**Search for the thickness of a film with (11-20) faces that gives Mg2PCl (P3m1) the wanted mean nearest-neighbour distance**

The aim is to find the thickness of a film with (11-20) faces at which Mg2PCl (P3m1) has a mean nearest-neighbour distance of 2.4667 Å (within 0.0005 Å), using SevenNet-l3i5 calculations carried out with SevenNet. At 5.9, 7.9, 9.9 and 11.9 Å, and at no other setting, runs could be performed.

The first run, at 5.9 Å, gives 2.4538 Å. The first run was made at one end of the available range, and its result was too low. Only settings on one side of it therefore remain, and the next run uses 9.9 Å, which gives 2.4656 Å.

The last step went in the right direction but not far enough, so the next run is at 11.9 Å, which gives 2.4668 Å. With this value inside the tolerance, the search is complete.